**Picking one of the crystals of three elements by its maximum zone-centre phonon frequency without LO shift**

To find which of 14 crystals of three elements had a maximum zone-centre phonon frequency without LO shift of 1465.72 cm⁻¹ (tolerance 30.00 cm⁻¹), I calculated the maximum zone-centre phonon frequency without LO shift candidate by candidate using the unnamed plane-wave code with r2SCAN+D3(BJ)-ATM.

For each candidate, the volume per atom from earlier calculations is shown in the table.

```
candidate         volume per atom (Å³)
MgCO3 (R-3c)                     9.205
W3SeS5 (Cm)                     18.684
GaAl3As4 (Amm2)                 22.608
SnSiO4 (F-43m)                  22.146
MgSiAs2 (I-42d)                 23.103
HfSnO4 (F-43m)                  29.346
MgZn3O4 (P3m1)                  11.726
TaAsBr8 (P2/m)                  30.101
Cs2SiF6 (Fm-3m)                 19.153
Al2SbAs (P3m1)                  25.786
LiTaSe3 (R3c)                   21.701
SrCa2As2 (P-3m1)                30.102
AlGaSe5 (I-4)                   24.468
WMoSe4 (P-6m2)                  20.790
```

Among crystals of three elements, earlier results showed volume per atom and maximum zone-centre phonon frequency without LO shift mostly moving in opposite directions: a larger volume per atom usually meant a lower maximum zone-centre phonon frequency without LO shift. This guided the choice.

1. The search began with Cs2SiF6, for which I got 720.65 cm⁻¹.
2. That was too low, so I took a crystal with a smaller volume per atom next: MgCO3, with a volume per atom of 9.205 Å³. It gave 1462.22 cm⁻¹.

Since that was close enough to 1465.72 cm⁻¹, this crystal was the one sought.